Calculations with PBEsol, done in CP2K, are used to find the pressure at which the volume per atom of ZnPbS2 (R-3m) comes to 19.8 Å³, within a tolerance of 0.1 Å³. For reference, the available settings are 0, 2, 4 and 6 GPa, and no others.

We begin at 0 GPa, which gives 20.8 Å³. So far the result is too high, and pressure lowers the volume per atom. The search therefore continues with 2 GPa, and the value becomes 20.3 Å³. A linear estimate from the last two runs puts the target near 4.0 GPa. The closest setting that can be used is 4 GPa, and it gives 19.8 Å³. With this, the target of 19.8 Å³ is reached within the tolerance, and no further runs are needed.